The task: find the share of H replaced by I at which LiH (rock salt) has a volume per atom of 15.7 Å³, to within 0.9 Å³. We compute with PBEsol in VASP. Runs are possible at 0, 25, 50, 75 and 100 %, and at no other setting.

The search begins at 75 %, which gives 23.2 Å³. Since the value is too high and the direction unknown, we add a run at 25 %. It returns 15.5 Å³. That is close enough to the target 15.7 Å³, and the search ends. It takes two runs in total. An interpolation between the runs gives about 26.3 % for exactly 15.7 Å³.